**Tuning the mean nearest-neighbour distance of Pd (hcp) by thickness of a film with (10-10) faces**

The aim is to find the thickness of a film with (10-10) faces that brings the mean nearest-neighbour distance of Pd (hcp) to 2.6899 Å, within 0.0030 Å. Each run is an EAM calculation in LAMMPS. For reference, the available settings are 4.8, 9.6, 14.4 and 19.2 Å, and no others.

A first run is made at 4.8 Å. The result is 2.6465 Å.

Since the first run already used the outermost setting and fell short, only one side of the range is left to try. With 14.4 Å, the value comes out at 2.7040 Å.

With the target bracketed by 4.8 Å and 14.4 Å, the next setting is 9.6 Å. It yields 2.6910 Å.

The result meets the target within the tolerance, which ends the search after three runs.